Log: screening sheets that contain bismuth by effective electron mass

Goal: among 8 sheets that contain bismuth, one with an effective electron mass of 0.14 mₑ, within 0.02 mₑ. I run PBEsol in Quantum ESPRESSO on the candidates one after the other. Earlier calculations give the following band gaps for the candidates:

```
candidate   band gap (eV)
LiBiCl4               2.8
NaBiCl4               2.8
BiSBr                 1.6
HgBiSe2S              0.7
LiBiBr4               2.5
GeSnBi4S8             0.5
GeSnBi4Se8            0.4
GeSnBi4Te8            0.6
```

Among sheets that contain bismuth, a larger band gap has mostly gone with a larger effective electron mass in earlier results, so I let that guide the choice.

First run: LiBiBr4, with an effective electron mass of 0.37 mₑ.

That is too high, so next is a crystal with a smaller band gap: BiSBr, at 1.6 eV. It gives 0.14 mₑ.

Close enough to 0.14 mₑ. This is the one.